It is to be determined at which pressure a lattice parameter a of 5.094 Å ± 0.002 Å is obtained for WGeO5 (I4mm). PBE calculations are run in CP2K 2026.2 for this. The runs are restricted to 0, 1.5, 3, 4.5 and 6 GPa.

A starting run at 4.5 GPa yields 5.068 Å.

It is known that pressure usually shortens the lattice parameters. With the current value too low, the search was therefore moved to 3 GPa, which gave 5.076 Å.

Linear estimation from the last two runs points to about -0.4 GPa, so 0 GPa is used as the nearest setting. This yields 5.095 Å.

The target of 5.094 Å is reached within the tolerance. No further settings were tried.